**The ionisation energy across films with (11-20) faces: a search for one value**

Which of 11 films with (11-20) faces has an ionisation energy of 7.41 eV, within 0.20 eV? We calculate the ionisation energy with HSE06@PBE in GPAW, one candidate at a time. The structures come from an earlier relaxation with PBE.

Earlier calculations give the band gap of each candidate:

```
candidate,crystal structure,film,band gap (eV)
AlBN2(11-20),R3m,5.7 Å,3.88
Mg4SiGe(11-20),R-3m,9.0 Å,0.89
BN(11-20),wurtzite,6.4 Å,5.06
Li2WGeO6(11-20),R-3,10.1 Å,3.94
Cs2PdC2(11-20),P-3m1,8.6 Å,1.87
Pb2TeSe(11-20),R-3m,9.0 Å,1.50
GaAs(11-20),wurtzite,8.1 Å,1.96
AlB2AsP2(11-20),P3m1,8.7 Å,1.21
Mg2PBr(11-20),R3m,8.5 Å,1.94
SnPbTeS(11-20),R3m,6.6 Å,0.79
Al2O3(11-20),R3m,7.6 Å,4.86
```

The choice follows a trend seen in earlier results for films with (11-20) faces. Those with a larger band gap mostly have a higher ionisation energy.

First we calculate Mg2PBr(11-20), which gives an ionisation energy of 5.74 eV. Since the value lies below the target, we move to a larger band gap and take AlBN2(11-20), at 3.88 eV. It yields 6.22 eV. That is too low, so we turn to a crystal with a larger band gap: BN(11-20), with 5.06 eV. It gives 7.36 eV. This crystal meets the requirement, and we end the search.